# Finding the strain along [001] under uniaxial stress that gives TiN (rock salt) a target density

At which strain along [001] under uniaxial stress does the density of TiN (rock salt) reach 5.29 g/cm³, within 0.01 g/cm³? You answer this with PET-OMat-S calculations in UPET. You can run the calculation only at -3, -1.5, 0, +1.5 and +3 %.

The first run, at 0 %, gives 5.34 g/cm³.

The current value is too high. From physics we know that stretching a crystal usually lowers its density, so +1.5 % is the sensible next choice. It yields 5.29 g/cm³. That meets the target within the tolerance. The search ends here, after two runs.